How the biaxial strain in the (001) plane sets the minimum direct gap of Rb2KInF6 (Fm-3m)

The aim here is to find the biaxial strain in the (001) plane at which Rb2KInF6 (Fm-3m) has a minimum direct gap of 6.216 eV, to within 0.020 eV, using r2SCAN in GPAW 26.7.0. Runs are only possible at the following settings: 0, +1.2, +2.4 and +3.6 %.

The search begins at 0 %, with a result of 6.422 eV.

Next came +2.4 %, which gave 6.246 eV. It was chosen because the first run, made at the outermost setting, had produced a value that was too high, leaving only the settings on one side.

The last step went the right way but not far enough, so we continue to +3.6 %. It gives 6.164 eV.

The search ends without a setting that meets the tolerance. The target of 6.216 eV lies between the results for +2.4 % and +3.6 %, two neighbouring settings, but neither is close enough. The nearer of the two is +2.4 %, with 6.246 eV, and a straight line between the two results reaches the target at about +2.8 %.